### Identifying a crystal with a given density of states near the Fermi level among films that contain scandium

Using PBE in GPAW, we calculated the density of states near the Fermi level for one candidate at a time in order to find which of 13 films that contain scandium reaches 0.379 states/eV per atom within 0.040 states/eV per atom. The table below gives the mean nearest-neighbour distance of every candidate as known from previous calculations.

| candidate | crystal structure | film | mean nearest-neighbour distance (Å) |
|---|---|---|---|
| ScBe3B2(111) | – | 11 Å, Sc at the surface | 2.0212 |
| Sc2Zr3Hf3(0001) | – | 10 Å, Zr at the surface | 3.0095 |
| ScCu3(100) | I4/mmm | 3.9 Å | 2.5612 |
| Sc2Hf3Cd3(0001) | – | 10 Å, Cd at the surface | 3.0040 |
| Sc2Nb3C5(001) | – | 11 Å, Sc at the surface | 2.1757 |
| ScGa(110) | CsCl type | 4.7 Å | 2.9201 |
| ScPt3(111) | Cu3Au type | 9.2 Å | 2.7835 |
| ScAuGe(11-20) | P6_3mc | 4.4 Å | 2.7147 |
| ScVGe4(110) | F222 | 4.4 Å | 2.6054 |
| ScHf3(0001) | P6_3/mmc | 10.1 Å | 2.9975 |
| ScTaC2(11-20) | R-3m | 9.6 Å | 2.1427 |
| ScGe(010) | Cmcm | 5.1 Å | 2.7690 |
| Ba2ScAsC(11-20) | P-6m2 | 4.2 Å | 2.6642 |

For films that contain scandium, previous calculations indicate that those with a larger mean nearest-neighbour distance mostly also have a higher density of states near the Fermi level, and the next candidate was chosen on this basis.

The first candidate, ScHf3(0001), gave a density of states near the Fermi level of 1.334 states/eV per atom. With the result above the target, the search moved to ScBe3B2(111), whose mean nearest-neighbour distance is smaller at 2.0212 Å, and obtained 0.384 states/eV per atom. As the value lies within the tolerance, this is the crystal sought, found after two runs.